We search 13 crystals of space group R-3m for an elastic constant C44 of 17 GPa. The tolerance is 1 GPa. Candidates are calculated one after the other with PET-MAD-S 1.6 in UPET.

Earlier calculations provide the following values of mean nearest-neighbour distance.

```
candidate   mean nearest-neighbour distance (Å)
ZrZn2AuPd4                               2.6957
Li4AgI5                                  3.0017
ZnPb3Te4                                 3.1379
HfZn2AuPd4                               2.6850
ScInTe2                                  3.0488
Ti3PtS8                                  2.4124
AlCu2Ag                                  2.5252
HgPbSe2                                  2.9492
TiZn2AuPd4                               2.6120
Ti3Nb2N5                                 2.1449
ScGaAs2                                  2.6820
BaHgTe2                                  3.2209
AlGaAu                                   2.5995
```

Earlier results for crystals of space group R-3m show that a larger mean nearest-neighbour distance mostly goes with a lower elastic constant C44. This guides the choice.

1. For TiZn2AuPd4, the first candidate, the elastic constant C44 is 20 GPa.
2. This is too high, so a crystal with a larger mean nearest-neighbour distance is next: ScGaAs2, with 2.6820 Å. It gives 18 GPa.

The tolerance is met. The search is complete after two runs.